The question here is at which strain along [010] under uniaxial stress the transverse strain of PdPtSe3S (P2_1) reaches 0.67 %, within 0.10 %. We answer it with calculations using rev-vdW-DF2 in VASP 6.6.1. Keep in mind that runs exist for -3, -1.5, +1.5 and +3 % only.

A first calculation at +1.5 % yields -0.71 %. The value so far is too low. Since a crystal that is stretched in one direction usually shrinks across it, the next run moves to -3 %, which gives 1.46 %.

The last two runs, joined by a straight line, point to about -1.4 %. The nearest available setting is -1.5 %. It gives 0.72 %. This is within the tolerance, so the search stops here.